# Screening crystals that contain calcium by effective electron mass

Among 12 crystals that contain calcium, the one with an effective electron mass of 0.26 mₑ, within 0.02 mₑ, is sought. The effective electron mass is calculated for one candidate at a time, with r2SCAN in VASP.

Earlier calculations give the following values of minimum direct gap for the candidates.

| candidate | structure | minimum direct gap (eV) |
|---|---|---|
| CaSnO3 | cubic perovskite | 3.6 |
| CaTi2PbO6 | Amm2 | 3.0 |
| Ca4HfN4 | P-1 | 1.7 |
| SrCaSn2O6 | Imm2 | 2.9 |
| CaBr2 | rutile | 5.0 |
| CaGaSiH | P3m1 | 1.6 |
| RbCaCO3F | P-6m2 | 5.0 |
| CaSn2PbO6 | I-42m | 2.8 |
| Sr2CaTe3 | P-3m1 | 2.9 |
| RbKCa2F6 | Fm-3m | 7.2 |
| SrCaHfPbO6 | F-43m | 3.3 |
| Ca3SbN | Pm-3m | 0.7 |

Earlier results are available for crystals that contain calcium. They show that those with a larger minimum direct gap mostly have a larger effective electron mass, and the candidates are chosen accordingly.

For Ca3SbN, taken first, an effective electron mass of 0.21 mₑ is found.

The value is too low. The next candidate, CaGaSiH, has a larger minimum direct gap (1.6 eV). For it, 0.26 mₑ is obtained.

With this crystal, the search is complete after two runs.